The aim here is to find the pressure at which the volume per atom of YSc3InN5 (Imm2) reaches 11.32 Å³, to within 0.04 Å³. This was done with calculations using PBEsol in Quantum ESPRESSO. It should be said that runs could only be carried out at 0, 5, 10 and 15 GPa, and no intermediate settings were considered.

The first run, at 0 GPa, gives 12.09 Å³. It is known that pressure lowers the volume per atom. As the result up to this point was too high, this pointed towards 10 GPa, which gave 11.54 Å³. A linear estimate based on the last two runs gives about 14.0 GPa. The nearest available setting is 15 GPa, and there the result is 11.30 Å³. Since this is within the tolerance, the search stopped at this point, having taken three runs.